### Determination of the share of In replaced by Ga at which InP (zinc blende) attains a prescribed band gap

The task is to find the share of In replaced by Ga at which the band gap of InP (zinc blende) reaches 1.09 eV, within 0.06 eV. This is answered by calculations with PBE in VASP 6.6.1. Calculations can be carried out only at the following settings: 0, 25, 50, 75 and 100 %.

The first run, at 0 %, gives 0.44 eV. The first run, at the extreme setting, gave a value that was too low, which leaves only one direction open. The run at 50 % comes next and yields 0.76 eV.

The direction was correct but the step was insufficient. At 75 %, further along, the result is 1.05 eV. This lies within the tolerance of the target value, and no further runs are needed.